# Screening crystals of two elements for a target elastic constant C11

Runs with PBEsol in VASP are made on 13 crystals of two elements, one candidate at a time, to find one with an elastic constant C11 of 307.84 GPa to within 10.00 GPa.

Values of volume per atom already calculated for the candidates:

| candidate | structure | volume per atom (Å³) |
|---|---|---|
| HfO2 | Pa-3 | 11.227 |
| SeO3 | R-3c | 9.741 |
| AgCl | rock salt | 20.176 |
| HfIr | P4/mmm | 16.889 |
| SrS | rock salt | 26.695 |
| ThZn2 | P6/mmm | 20.675 |
| GaPt7 | Fm-3m | 14.888 |
| CaO | rock salt | 13.618 |
| PdSi2 | I4/mcm | 14.672 |
| TaFe2 | cubic Laves | 12.542 |
| InSe | rock salt | 24.511 |
| NbSi2 | I4/mmm | 14.472 |
| KNa2 | P6_3/mmc | 46.686 |

Earlier results for crystals of two elements show that those with a larger volume per atom mostly have a lower elastic constant C11, which guides the choice here.

Starting with GaPt7: 345.54 GPa. Above target, hence a candidate with a larger volume per atom: HfIr, with 16.889 Å³, giving 304.23 GPa. This crystal meets the target of 307.84 GPa, so no further candidates need checking.